**Crystals of space group C2 screened for a wanted band gap**

Which of 10 crystals of space group C2 has a band gap of 5.7 eV, within 0.2 eV? We calculated the band gap with PBEsol in VASP 6.6.1, one candidate at a time. The crystal structures had been relaxed beforehand with PBE.

The table gives the mean atomic mass, known beforehand for all candidates.

```json
[
  {"candidate": "Ta2Si3Ge", "mean atomic mass (u)": 86.46},
  {"candidate": "TiTaSi3Ge", "mean atomic mass (u)": 64.28},
  {"candidate": "TiTa3Si6Ge2", "mean atomic mass (u)": 75.37},
  {"candidate": "YSc2Al2GaN6", "mean atomic mass (u)": 32.21},
  {"candidate": "YSc4InN6", "mean atomic mass (u)": 38.97},
  {"candidate": "SiO2", "mean atomic mass (u)": 20.03},
  {"candidate": "Zr3Ge3N8", "mean atomic mass (u)": 43.12},
  {"candidate": "HfSi2GeO8", "mean atomic mass (u)": 36.27},
  {"candidate": "AlInHgSe2S2", "mean atomic mass (u)": 80.64},
  {"candidate": "CoNiCuRh", "mean atomic mass (u)": 71.02}
]
```

The choice of candidates followed a trend from earlier results for crystals of space group C2. In these, the band gap mostly falls as the mean atomic mass rises. AlInHgSe2S2 was calculated first. It gives 1.2 eV. The result falls short of the target. YSc2Al2GaN6, with its lower mean atomic mass of 32.21 u, gives 1.1 eV. For YSc2Al2GaN6, the value went the wrong way. The mean atomic mass alone does not decide the result. To raise the result, we chose SiO2, whose mean atomic mass is lower (20.03 u). This gives 5.7 eV. This is the crystal that was sought.